We look among 15 crystals that contain tungsten for one with a net spin moment per atom of 0.265 μB, within 0.030 μB. The candidates are calculated one after the other with r2SCAN, using VASP. Before these calculations, the structures were relaxed with PBE. Each candidate's density of states near the Fermi level, known from earlier work of this kind, is given in the table that follows.

| candidate | structure | DOS within 0.2 eV of the Fermi level (states/eV per atom) |
|---|---|---|
| CrW2N3 | P-6m2 | 0.52 |
| CrWN2 | P3m1 | 0.29 |
| TiWO4 | Imm2 | 0.18 |
| WMoO5 | Amm2 | 0.21 |
| VWN2 | P4/mmm | 0.62 |
| Fe3W3Sn2 | P-6m2 | 0.41 |
| NaCrWS4 | P2/m | 0.25 |
| CoW2Si | F-43m | 0.39 |
| IrWO5 | Amm2 | 0.24 |
| CrCuWS4 | P2/m | 0.28 |
| TaCo4W | F-43m | 0.91 |
| TaCoW | P3m1 | 0.96 |
| NbVWO6 | Cm | 0.37 |
| GaCoW2 | Heusler | 0.95 |
| NbCrW3N5 | P3m1 | 0.48 |

Earlier results for crystals that contain tungsten show that those with a higher density of states near the Fermi level mostly have a larger net spin moment per atom. This guides the choice of the next candidate. We start with CrW2N3. Its net spin moment per atom is 0.433 μB. That is too high, so the next candidate is a crystal with a lower density of states near the Fermi level: NbVWO6, whose density of states near the Fermi level is 0.37 states/eV per atom. It gives 0.266 μB. This crystal is therefore the one we were looking for, and no further candidates need checking.